The aim is to identify, among 9 films with (001) faces, one with an electron affinity of 3.9 eV within 0.1 eV. The candidates are calculated one after the other with WC in SIESTA. Prior to these calculations, the structures had been relaxed with PBE. For each candidate, the band gap has already been calculated. The values are given below.

| candidate | crystal structure | film | band gap (eV) |
|---|---|---|---|
| In2WO6(001) | P4_2/mnm | 19.3 Å | 1.15 |
| K2Au2GeSe4(001) | Fddd | 11.8 Å | 1.50 |
| SrCuO2(001) | Cmcm | 8.0 Å | 0.53 |
| ZnSnO3(001) | C2/m | 15.3 Å | 1.56 |
| TiO2(001) | Pnma | 18.1 Å | 2.39 |
| YN(001) | rock salt | 7.4 Å | 0.25 |
| CrO2(001) | P4_2/mnm | 4.4 Å | 0.59 |
| Mg2ZnO3(001) | Immm | 9.1 Å | 1.46 |
| Na4SnS4(001) | P-42_1c | 10.5 Å | 2.08 |

In earlier results for films with (001) faces, the electron affinity mostly rises with the band gap, a larger band gap going with a larger electron affinity. This trend guides the selection.

For the first candidate, Mg2ZnO3(001), the calculation gives 2.7 eV. A crystal with a larger band gap is needed because the last value is too low. The choice falls on TiO2(001) (band gap 2.39 eV), which gives 3.9 eV. The target of 3.9 eV is met within the tolerance, and the search among the crystals ends here.